## TiRu2Mo (P4/mmm): setting the mean nearest-neighbour distance by biaxial strain in the (100) plane

The question is which biaxial strain in the (100) plane brings the mean nearest-neighbour distance of TiRu2Mo (P4/mmm) to 2.6013 Å, within 0.0020 Å. Calculations with PBEsol in VASP answer it. The available settings are -1.6, -0.8, 0, +0.8 and +1.6 %. No others can be run.

The search starts at 0 %. The result is 2.6172 Å. So far the result is too high. Since stretching a crystal usually moves its atoms apart, the next setting is −1.6 %. It gave 2.6011 Å.

This matches the target within the tolerance. The search ends here. Between the runs, the value 2.6013 Å would fall at roughly −1.580 %.